**Volume per atom across crystals that contain aluminium: search for a target value**

The task was to identify, among 13 crystals that contain aluminium, a crystal with a volume per atom of 14.3 Å³ ± 0.6 Å³. I calculated candidates one by one using PW91 in GPAW.

The table below lists the mean atomic mass of each candidate, which was already known.

| candidate | mean atomic mass (u) |
|---|---|
| KAlO2 (Fd-3m) | 24.52 |
| AlSb (zinc blende) | 74.37 |
| GaAlAs2 (P3m1) | 61.64 |
| GaAlP2 (R3m) | 39.66 |
| AlGaInAs3 (Imm2) | 72.72 |
| Al2AsP (P-4m2) | 39.96 |
| AlBAs2 (R3m) | 46.91 |
| TiAl2Co (Heusler) | 40.19 |
| Zr4AlInC2 (P-6m2) | 66.34 |
| AlIn2As3 (I-4m2) | 80.23 |
| ScAlInN3 (P3m1) | 38.13 |
| LuAl3 (Cu3Au type) | 63.98 |
| ScAl2InO6 (R3) | 30.97 |

Earlier results for crystals that contain aluminium link the two properties: a higher mean atomic mass mostly means a larger volume per atom. I pick the candidate accordingly. Starting candidate: Zr4AlInC2, result 17.9 Å³. The result is above the target. Next came GaAlAs2, with a lower mean atomic mass of 61.64 u, which gave 23.7 Å³. Contrary to the rule of thumb, GaAlAs2 lies further from the target. The mean atomic mass is evidently not all that counts, and I went on with further candidates. To bring the value down, I picked ScAl2InO6, with a lower mean atomic mass (30.97 u), and got 10.3 Å³. From a straight line through the last two results, the target lies at a mean atomic mass of about 40.13 u. The run for TiAl2Co, the nearest remaining candidate at 40.19 u, gave 13.9 Å³. This is the crystal the search was meant to find, and no further candidates need checking.